I want to find which of the 10 crystals of space group P3m1 that contain oxygen reaches an elastic constant C11 of 129.6 GPa, within 4.0 GPa. To answer this I calculate one candidate at a time with MACE-MPA-0 in MACE.

Earlier calculations give the volume per atom for each candidate, as follows.

| candidate | volume per atom (Å³) |
|---|---|
| NbAlCO | 12.6 |
| MgZn4SnO6 | 13.3 |
| LiYSeO | 19.2 |
| LaAl3O6 | 12.1 |
| CeLuO3 | 14.1 |
| YAuTeO | 23.5 |
| La5YO9 | 16.1 |
| MgCd3O4 | 15.8 |
| ZnCd2CuO4 | 14.4 |
| MgCu3O4 | 11.8 |

Earlier results for crystals of space group P3m1 that contain oxygen show that those with a larger volume per atom mostly have a lower elastic constant C11. This relation guides the choice among the candidates.

The first candidate is MgCd3O4, with an elastic constant C11 of 115.3 GPa. Since the result is below the target, I picked a crystal with a smaller volume per atom: CeLuO3, at 14.1 Å³. It gives 199.4 GPa. The value lies above the target, which points to a larger volume per atom. The next candidate is ZnCd2CuO4, with 14.4 Å³, and it yields 130.2 GPa. ZnCd2CuO4 reaches 130.2 GPa, close enough to 129.6 GPa, and ends the search.